Among 11 films that contain boron, one is sought whose electron affinity equals 5.3 eV, to within 0.1 eV. Candidates are calculated one after another with PBE, using GPAW. Previous calculations have established the band gap of each candidate, and these values are summarized in the table.

```
candidate           crystal structure                     film  band gap (eV)
In2BAs3(11-20)                   P3m1                    8.1 Å            0.6
Cs3Na6B3Se2O7(100)                  –   9 Å, Se at the surface            1.6
CaPbB4C4(100)                    I422                   10.8 Å            0.6
Al2B3As5(100)                      C2                    8.2 Å            0.8
InBSbP(11-20)                    P3m1                    3.9 Å            0.9
BP(110)                   zinc blende                   11.3 Å            0.2
InBPN(11-20)                      R3m                   10.2 Å            0.3
AlBN2(11-20)                     P3m1                    8.6 Å            2.7
AlInBAs3(11-20)                  P3m1                    3.9 Å            1.5
InB2Sb3(100)                     Imm2                    3.9 Å            1.0
Rb3B3H8Cl4(001)                     –  10 Å, Cl at the surface            1.3
```

For films that contain boron, the electron affinity has been found in most cases to decrease as the band gap increases, which informs the selection of the next candidate.

The first candidate is Cs3Na6B3Se2O7(100), and its electron affinity comes out at 1.7 eV. This result is too low, so a crystal with a smaller band gap is taken next: BP(110), whose band gap is 0.2 eV. It gives 5.3 eV. With this value the search is complete, as this crystal meets the requirement.